Finding the biaxial strain in the (0001) plane that gives Zr2InC (P6_3/mmc) a chosen volume per atom

Which biaxial strain in the (0001) plane gives Zr2InC (P6_3/mmc) a volume per atom of 18.30 Å³, within 0.07 Å³? We find out by calculation with LDA in SIESTA 5.4.2. Runs are available only at -3, -1.5, 0, +1.5 and +3 %.

The first run, at -1.5 %, gives 17.20 Å³. So far the value is too low. We know that stretching a crystal usually gives it more volume. The search therefore moves to 0 %. The result is 17.58 Å³. A linear estimate from the last two runs points to about +2.8 %. The closest setting we can use is +3 %. The result there is 18.32 Å³. That result is close enough to the target of 18.30 Å³. The search stops here.